**Protocol: finding a chosen minimum direct gap within a set of crystals that contain magnesium**

The minimum direct gap is to be calculated with HSE06 in VASP, one crystal at a time, until one of 13 crystals that contain magnesium is found with a value of 4.5 eV, within 0.1 eV. The structures used here had been relaxed beforehand with a different method, PBE. As a guide, the mean atomic mass of each candidate, already known, is listed in the following table.

```
candidate	mean atomic mass (u)
MgNb2SnO8 (Amm2)	38.1
CaMg2Bi2 (P-3m1)	101.3
Mg2ZnN2 (P-3m1)	28.4
Mg2ZnCdO4 (R3m)	36.3
MgTa2SnO8 (Amm2)	52.7
Mg5Se3S2 (I-4m2)	42.3
CaMg2Sb2 (P-3m1)	66.4
Mg2SiO4 (P-3m1)	20.1
Mg2ZnCdO4 (P3m1)	36.3
MgPbSeS (R3m)	85.6
BaMgTeSe (R3m)	92.1
BaMg2As2 (P-3m1)	67.2
MgS (rock salt)	28.2
```

In earlier results for crystals that contain magnesium, those with a higher mean atomic mass mostly had a smaller minimum direct gap. This trend is used to decide which candidate to try next.

Candidate 1 is BaMgTeSe, giving 2.5 eV.

The result lies below the target, which points to a lower mean atomic mass. The next candidate is Mg5Se3S2, with 42.3 u, and it gives 3.7 eV.

Since the value is too low, the next crystal should have a lower mean atomic mass. The choice is Mg2SiO4, at 20.1 u, and it yields 4.6 eV.

The result matches the target of 4.5 eV within the tolerance, and this crystal is the one sought. The search ends after three runs.